## Selecting from crystals that contain silicon by minimum direct gap

The question here is which of the 13 crystals that contain silicon comes to a minimum direct gap of 4.51 eV, to within 0.20 eV. Calculations are done one candidate at a time, with PW91 in SIESTA.

Previous calculations supply the mean nearest-neighbour distance of each candidate, shown in the table that follows.

| candidate | mean nearest-neighbour distance (Å) |
|---|---|
| SiO2 (P1) | 1.6397 |
| ZrSi2GeO8 (C2) | 1.6861 |
| Si2Ge (P-3m1) | 2.3937 |
| Si2GeO6 (C2) | 1.6597 |
| HfSiO4 (I4_1/amd) | 1.7268 |
| OsSi (P2_13) | 2.3936 |
| SiO2 (Fd-3m) | 1.6255 |
| MgSiN2 (I-42d) | 1.8578 |
| Si2Ge (P3m1) | 2.4097 |
| Si3Sn (P-4m2) | 2.4702 |
| Si5GeN8 (I-4) | 1.7656 |
| SiC (zinc blende) | 1.9068 |
| Ba2TiSiO6 (Fm-3m) | 2.0799 |

Earlier work on crystals that contain silicon suggests that their mean nearest-neighbour distances and minimum direct gaps mostly move in opposite directions, a larger mean nearest-neighbour distance going with a smaller minimum direct gap. That guided the selection here. First candidate: ZrSi2GeO8, 4.25 eV. With the result too low, the next choice is SiO2 (P1), which has a smaller mean nearest-neighbour distance (1.6397 Å). The calculation gives 6.26 eV. With the result too high, the next choice is Si2GeO6, which has a larger mean nearest-neighbour distance (1.6597 Å). The calculation gives 4.43 eV. The result lies within the tolerance, which makes this the crystal being looked for.